Search of crystals of space group P2 that contain silicon for a wanted density of states near the Fermi level

For 10 crystals of space group P2 that contain silicon, the aim was to find one with a density of states near the Fermi level of 0.36 states/eV per atom, within 0.01 states/eV per atom. The density of states near the Fermi level was obtained one candidate at a time, with r2SCAN in VASP 6.6.1.

Listed below is the volume per atom of each candidate, taken from earlier calculations.

```
candidate  volume per atom (Å³)
TiVMoSi6                 13.274
ZrTaVSi6                 14.524
TiTaNbSi6                14.328
TiNbVSi6                 13.708
Si4GeSn3                 25.491
TiTaMoSi6                13.911
HfTiWSi6                 14.375
ZrTaNbSi6                15.117
TiNbWSi6                 13.927
ZrTaWSi6                 14.677
```

For crystals of space group P2 that contain silicon, a larger volume per atom has been found in earlier results to go mostly with a lower density of states near the Fermi level. The choice was guided by this.

1. The search was started with TiTaNbSi6, which gave 0.24 states/eV per atom.
2. Too low a result was obtained, and the next candidate, TiVMoSi6, was picked for its smaller volume per atom of 13.274 Å³. Its result is 0.36 states/eV per atom.

The target is met by TiVMoSi6, which gave 0.36 states/eV per atom. The search took two runs.